Using Stillinger-Weber in LAMMPS, we search for the share of Zn replaced by Cd that brings the Young's modulus of Zn5Te2Se2S (Cm) to 67.7 GPa, accepting any result within 0.8 GPa. The available settings are 0, 20, 60 and 80 %, and any answer must come from this list.

The search begins at 60 %, with a result of 69.4 GPa. The value is above the target. With only one point we cannot yet see the direction, so the next run was at 20 %, giving 84.3 GPa. The last step went the wrong way, so the next run is at 80 %, on the other side. It gives 67.5 GPa. This result is inside the tolerance, so the search is complete. Between the runs, an interpolation suggests that 67.7 GPa would be hit at about 77.9 %.